For ThCr2Ge2 (I4/mmm), find the pressure at which the maximum atomic spin moment comes to 2.348 μB within 0.010 μB. Each run is a calculation with PBEsol in VASP. Runs can be done only at 0, 2.5, 5 and 7.5 GPa.

Starting at 0 GPa, the result is 2.498 μB.

Result of the first run: too high, at an extreme setting. That leaves the settings on one side only. Next: 5 GPa, which gives 2.346 μB.

Since this lies within the tolerance of the target value, no further runs are needed.